# Search over biaxial strain in the (001) plane for a target mean nearest-neighbour distance in Si2Ge3Sn (Cc)

For Si2Ge3Sn (Cc), the goal is a mean nearest-neighbour distance of 2.426 Å within 0.002 Å, and the biaxial strain in the (001) plane that gives it is sought through r2SCAN calculations in GPAW 26.7.0. Runs are possible at -1.5, -0.75, 0, +0.75 and +1.5 % only, so the answer has to be one of these settings.

With the setting at −1.5 %, the first result is 2.415 Å. It is known that stretching a crystal usually moves its atoms apart. With the current value too low, this points to −0.75 %, and the result there is 2.426 Å. That result lies close enough to 2.426 Å, so no further run is needed.